### Selection of a crystal by band gap among crystals that contain nitrogen

The task is to find which of 12 crystals that contain nitrogen has a band gap of 0.64 eV, within 0.10 eV. The band gap is calculated for one candidate at a time with PBE+D3(BJ) in SIESTA. All calculations used geometries relaxed beforehand with PBE. The mean atomic mass of each candidate is already known and is listed below.

```
candidate  structure  mean atomic mass (u)
GaIn2As2N      I-4m2                  77.2
Al2GaN3           Cm                  27.6
GaAl3N4       P6_3mc                  25.8
Ge3N4         P6_3/m                  39.1
Al5Ga3N8          Cm                  28.5
InN         wurtzite                  64.4
Si2GeN4           Cc                  26.4
Si3Ge3N8        R-3m                  29.6
Si2GeN4           Pm                  26.4
AlN         wurtzite                  20.5
Ge2N2O        Cmc2_1                  37.9
Ga2InN3           Cm                  49.4
```

The selection uses a trend from earlier results for crystals that contain nitrogen: where the mean atomic mass is higher, the band gap is mostly smaller.

The first candidate is Si2GeN4 (Pm). Its band gap comes out as 3.43 eV.

Since the value is above the target, InN is chosen next for its higher mean atomic mass of 64.4 u. It yields 0.00 eV.

Too low. Moving to a lower mean atomic mass, the next run is Ga2InN3 (mean atomic mass 49.4 u), with a result of 0.62 eV.

This is the required crystal. The search is complete after three runs.